Calculations with LDA in VASP are used to answer one question: at which strain along a shortest lattice vector under uniaxial stress does ZnIn2S4 (single layer) reach a film height of 9.27 Å, within 0.01 Å? Not every setting can be computed. The runs are limited to -3, -1.5, 0, +1.5 and +3 %.

The search begins at 0 %, and this run gives 9.30 Å.

That is too high. One run does not show which way to go, so a second run follows at +1.5 %. It gives 9.27 Å.

This is within the tolerance of the target, so the search ends after two runs.